This section describes a search for the pressure that brings the change in volume per atom of Al2O3 (R-3c) to -3.3 %, with a tolerance of 0.2 %. All runs use PBEsol in the unnamed plane-wave code. Only the settings 3, 6, 9 and 12 GPa are available for runs.

A first calculation at 6 GPa yields -2.3 %. The result is too high, and one run does not show which way the setting should be changed. A second run is therefore made at 9 GPa, giving -3.4 %. The target is thereby met within the tolerance, so no further runs are made. If the results are interpolated, a value of exactly -3.3 % corresponds to a setting of about 8.73 GPa.